Locating a required elastic constant C11 among crystals with the spinel structure

Problem: 16 crystals with the spinel structure are candidates for an elastic constant C11 of 170.6 GPa, within 8.0 GPa. We calculate them one by one with MACE-MPA-0 in MACE.

Below, mean nearest-neighbour distance for each candidate, taken from earlier calculations.

| candidate | mean nearest-neighbour distance (Å) |
|---|---|
| CaNi2Se4 | 2.5275 |
| In2CdO4 | 2.2168 |
| LiTi2Te4 | 2.6979 |
| HfZn2O4 | 2.0271 |
| In2CuO4 | 2.0984 |
| Mg2SiO4 | 1.8012 |
| V2HgS4 | 2.4624 |
| ZnFe2Se4 | 2.4189 |
| FeCo2S4 | 2.1600 |
| LiTi2Se4 | 2.5095 |
| Ga2CuO4 | 2.0015 |
| Al2CuO4 | 1.9365 |
| TiCu2O4 | 1.9250 |
| Sc2CdO4 | 2.1455 |
| CaFe2Se4 | 2.5068 |
| Cd2SnO4 | 2.0987 |

Guide: in earlier results for crystals with the spinel structure, the elastic constant C11 is mostly lower where the mean nearest-neighbour distance is larger. Calculating ZnFe2Se4 first yields an elastic constant C11 of 90.8 GPa. The result is below the target, so we move to a smaller mean nearest-neighbour distance and take Sc2CdO4, at 2.1455 Å. Result: 171.4 GPa. This is the one looked for. It agrees with 170.6 GPa within the tolerance.